A computational search of crystals of space group Cc for a specified effective hole mass

We search 9 crystals of space group Cc for one with an effective hole mass of 1.03 mₑ to within 0.04 mₑ, computing each candidate in turn with PBEsol in GPAW 26.7.0.

For each candidate, the band gap is known from earlier calculations and is listed below.

```
candidate   band gap (eV)
Al2Se3              1.819
Al3InAs4            1.226
P2Te2O9             3.654
Zn3CdHgTe5          0.636
AlCuSeS             1.296
AlAuSeS             1.124
AlAgSeS             1.402
Si2PbN4             0.930
Zn4SiS6             1.581
```

The choice of the next candidate follows a trend seen in earlier results for crystals of space group Cc: a larger band gap mostly accompanies a larger effective hole mass.

1. The search begins with AlAgSeS. Its calculated effective hole mass is 0.44 mₑ.
2. Since the value lies below the target, we choose Al2Se3, a crystal with a larger band gap (1.819 eV). It returns 1.03 mₑ.

This is the crystal sought, and the search ends after two runs.